The task is to find which of 10 crystals that contain lead has a minimum direct gap of 1.24 eV, within 0.09 eV. The minimum direct gap is calculated for one candidate at a time, with WC in SIESTA 5.4.2.

Earlier calculations provide the mean nearest-neighbour distance for each of the candidates, which we collect in the table below.

| candidate | mean nearest-neighbour distance (Å) |
|---|---|
| BaTi2PbO6 (Amm2) | 2.057 |
| Ca2Pb (antifluorite) | 3.259 |
| HfPbO3 (R3m) | 2.124 |
| HfPbO3 (Pnma) | 2.180 |
| Ba2ZrPbO6 (P4/mmm) | 2.272 |
| Hg3PbTe4 (P-43m) | 2.849 |
| PbTe (P6_3/mmc) | 3.148 |
| WPbO4 (I4_1/a) | 1.937 |
| HfPbO2F2 (R3m) | 2.168 |
| PbSe (rock salt) | 3.073 |

Among crystals that contain lead, a larger mean nearest-neighbour distance has mostly gone together with a smaller minimum direct gap in earlier results. This trend, which we apply only within crystals that contain lead, guides our choice.

We start with HfPbO2F2 and obtain a minimum direct gap of 3.50 eV. That is too high, so the next candidate should have a larger mean nearest-neighbour distance: Ca2Pb, with 3.259 Å, which gives 1.28 eV. We have therefore found the crystal in question and can stop here.